Here 9 crystals of space group R3m are screened for a density of 5.376 g/cm³, with a tolerance of 0.100 g/cm³, by calculating one candidate after the other with SevenNet-0+D3(BJ) in SevenNet.

The table below gives the mean atomic mass of each candidate, which is already available.

```
candidate,mean atomic mass (u)
In2SeS,85.17
ZnGeN2,41.51
AlHgAsSe,95.37
InSe,96.90
Al4TeSeS2,47.33
Si6GeC7,23.23
ZnSnN2,53.03
YBiTe3,136.14
ZnSiN2,30.37
```

For crystals of space group R3m, earlier results show that the density is mostly higher where the mean atomic mass is higher, so the search follows that trend.

The first candidate is Al4TeSeS2, and its density comes out at 3.283 g/cm³.

As the result lies below the target, the search continues with InSe, where the mean atomic mass is higher at 96.90 u, and obtains 5.405 g/cm³.

This crystal fits the requirement, so no further candidates need to be checked.